Among 15 crystals of four elements, which one has a minimum direct gap of 1.958 eV, to within 0.090 eV? Candidates are calculated one after the other with MS2 in VASP.

Earlier calculations provide the formation energy for every candidate, as summarised in the following table.

```json
[
  {"candidate": "Y2Tl2S3O (Pm)", "formation energy (eV/atom)": -1.809},
  {"candidate": "Al3SbAsP (Cm)", "formation energy (eV/atom)": -0.492},
  {"candidate": "Li2TaVO6 (P4/m)", "formation energy (eV/atom)": -2.488},
  {"candidate": "Al3Ga2Sb4As (Imm2)", "formation energy (eV/atom)": -0.236},
  {"candidate": "K2Y2S3O (Pm)", "formation energy (eV/atom)": -2.220},
  {"candidate": "HfTiSi2O8 (I-4m2)", "formation energy (eV/atom)": -3.149},
  {"candidate": "Rb2Y2S3O (Pm)", "formation energy (eV/atom)": -2.187},
  {"candidate": "Cs2Y2S3O (Pm)", "formation energy (eV/atom)": -2.165},
  {"candidate": "Li2TaAsO6 (P4/m)", "formation energy (eV/atom)": -2.092},
  {"candidate": "Mg4HfTiSe8 (P222_1)", "formation energy (eV/atom)": -1.270},
  {"candidate": "YSc3AlN5 (Cm)", "formation energy (eV/atom)": -1.752},
  {"candidate": "BaSn2PbO6 (P4/mmm)", "formation energy (eV/atom)": -2.021},
  {"candidate": "K2TaNbO6 (Fm-3m)", "formation energy (eV/atom)": -2.665},
  {"candidate": "CsLuC2O6 (C2/c)", "formation energy (eV/atom)": -2.183},
  {"candidate": "ScNbPb2O6 (Pmm2)", "formation energy (eV/atom)": -2.380}
]
```

Previous calculations on crystals of four elements show a tendency for the minimum direct gap to be smaller when the formation energy is higher. This tendency informs the choice of the next candidate.

The first calculation is carried out for Al3SbAsP and yields a minimum direct gap of 1.157 eV. Since the result falls short of the target, the next candidate should have a lower formation energy. Mg4HfTiSe8, at -1.270 eV/atom, is selected and yields 0.974 eV. Against the expected trend, Mg4HfTiSe8 lies further from the target than before. The formation energy evidently does not determine the result alone, and the search proceeds. As the result is too low, a candidate with a lower formation energy is taken next. For BaSn2PbO6 (-2.021 eV/atom), the calculation gives 2.419 eV. On a linear estimate from the last two results, the target corresponds to a formation energy of about -1.781 eV/atom. The candidate nearest to this is Y2Tl2S3O, at -1.809 eV/atom, and the calculation gives 2.010 eV. With this result the search is complete after four runs. The crystal matches 1.958 eV within the tolerance.